Reaching a target minimum direct gap in Ba2HfTiO6 (Pmm2) by adjusting the biaxial strain in the (001) plane

This section asks what biaxial strain in the (001) plane brings the minimum direct gap of Ba2HfTiO6 (Pmm2) to 2.558 eV. A tolerance of 0.020 eV applies, and the calculations use PBEsol in VASP 6.6.1. The accessible settings are limited to -2.4, -1.2, 0, +1.2 and +2.4 %.

Starting at 0 %, the calculation returns 2.670 eV. This value is too high. One run does not show which way to move, so a second run is made at +1.2 %. It gives 2.589 eV. The direction was correct, but the step was too short. The search continues at +2.4 %, which yields 2.506 eV. The search ends without a setting inside the tolerance. The target of 2.558 eV falls between the results for the adjacent settings +1.2 % and +2.4 %. The better of these is +1.2 %, which gives 2.589 eV. Interpolating linearly between them gives roughly +1.6 %.